A target formation energy among crystals of space group R-3

One of 14 crystals of space group R-3 is to be found whose formation energy is -2.7697 eV/atom, to within 0.0900 eV/atom. PBEsol calculations in CP2K treat one candidate at a time. Earlier calculations give the mean nearest-neighbour distance of each candidate:

```
candidate	mean nearest-neighbour distance (Å)
La2YAlO6	2.06
AlGaSe3	2.53
CaZnC2O6	1.49
MgSiO3	1.83
CaMgC2O6	1.49
Al3InO6	1.90
BaBiO3	2.30
PdSnBr6	2.56
Li2MoGeSe6	2.54
Li2MoGeO6	1.92
LiNbO3	1.94
TaNbAg2O6	2.06
La3Pt2	3.00
ScGaO3	1.98
```

Earlier results for crystals of space group R-3 show that those with a larger mean nearest-neighbour distance mostly have a higher formation energy. This guides the choice. Starting with Al3InO6, the calculation gives -2.6444 eV/atom. The result is above the target. A smaller mean nearest-neighbour distance is needed, so MgSiO3 (1.83 Å) comes next and gives -2.7626 eV/atom. This matches the target of -2.7697 eV/atom, so this crystal is the one sought. The search ends after two runs.